At which biaxial strain in the (001) plane does the band gap of Sc2AsPO8 (I-4m2) reach 4.03 eV, within 0.01 eV? Calculations with PBEsol in Quantum ESPRESSO 7.5 answer this. Each run must use one of the following settings: -1.5, -0.75, 0, +0.75 and +1.5 %.

A first run at +0.75 % yields 4.05 eV. To find the direction from a result that is too high, a second run is made at 0 %, giving 4.08 eV. Drawing a straight line through the last two runs puts the target at about +1.25 %. The run at +1.5 %, nearest to it, gives 4.02 eV. This is within the tolerance, so the search ends.